Which shear strain between [110] and [001] brings the mean nearest-neighbour distance of CoNi3Si8 (P4/mmm) to 2.281 Å within 0.001 Å? LDA runs in VASP decide it. Choice of setting is restricted to 0, +1.12, +2.25 and +3.38 %.

Start at 0 %, giving 2.294 Å. Value too high at the extreme setting of the first run. That leaves settings on one side only. Next: +2.25 %, giving 2.285 Å. A straight line through the last two results points to about +3.3 %. +3.38 % is the nearest setting and gives 2.281 Å. This lies within tolerance. No further runs are needed.